Which of 10 crystals of space group P-4m2 has a maximum zone-centre phonon frequency without LO shift of 396.93 cm⁻¹, within 20.00 cm⁻¹? We calculate the maximum zone-centre phonon frequency without LO shift with PET-OMat-S in UPET 0.3.1, one candidate at a time.

Each candidate already has a calculated volume per atom. The values are these:

```
candidate   volume per atom (Å³)
MgZnO2                      12.3
LiNd2AgP4                   19.4
Zn4TeSeS2                   23.2
In2SbP                      31.3
ZnCdSe2                     26.6
ZnCuS2                      18.9
MnHgTe2                     34.1
CdCo3O4                     13.3
MnFeCo3Ni3                  11.1
ScNbO4                      11.0
```

In crystals of space group P-4m2, a larger volume per atom usually comes with a lower maximum zone-centre phonon frequency without LO shift, according to earlier results. The search relies on this.

1. We start with ScNbO4. Its maximum zone-centre phonon frequency without LO shift comes out as 629.11 cm⁻¹.
2. Since the value is too high, we choose Zn4TeSeS2, whose volume per atom is larger at 23.2 Å³. Its result is 295.36 cm⁻¹.
3. The linear estimate from the last two results is a volume per atom of about 19.5 Å³. The nearest remaining candidate is LiNd2AgP4, at 19.4 Å³, which gives 397.99 cm⁻¹.

The value falls within the tolerance, which makes this the crystal the search looks for.